Problem: 17 crystals of four elements are candidates for a maximum zone-centre phonon frequency without LO shift of 321.9 cm⁻¹, within 20.0 cm⁻¹. We calculate them one by one with MACE-MPA-0 in MACE 0.3.16.

Known beforehand is the mean atomic mass of every candidate:

| candidate | structure | mean atomic mass (u) |
|---|---|---|
| Al3NiCuPt | Amm2 | 66 |
| CdSnSeS | P4/mmm | 86 |
| AuPd3SnBi | P3m1 | 141 |
| TiNi4PbO8 | F-43m | 44 |
| Ni6Cu2AuSn3 | Immm | 86 |
| BaZr2PbO6 | Pm | 62 |
| Ga5AsP2N2 | I-4m2 | 51 |
| TiIr3Ru3Mo | P4mm | 128 |
| AlGaPbTe4 | I222 | 116 |
| Mg2ScCuS4 | I-42m | 36 |
| MgTiPtO4 | Imma | 47 |
| LaTiAl2O6 | P-3m1 | 34 |
| HfTaNb2C4 | P4/mmm | 74 |
| TiTaMoC3 | P3m1 | 60 |
| BaSr2Sn3O9 | Cmmm | 54 |
| Ba2TiSnO6 | P4mm | 54 |
| La2LuYO6 | Cm | 64 |

Earlier results for crystals of four elements show that a higher mean atomic mass mostly goes with a lower maximum zone-centre phonon frequency without LO shift. This guides the choice.

1. Calculating LaTiAl2O6 first yields a maximum zone-centre phonon frequency without LO shift of 660.5 cm⁻¹.
2. Since the value is too high, CdSnSeS follows, its mean atomic mass being higher at 86 u. It yields 142.7 cm⁻¹.
3. A linear estimate places the target at about 68 u in mean atomic mass. Of the remaining crystals, Al3NiCuPt (66 u) is nearest. Result: 335.6 cm⁻¹.

Al3NiCuPt gives 335.6 cm⁻¹, close enough to 321.9 cm⁻¹. Three runs were needed.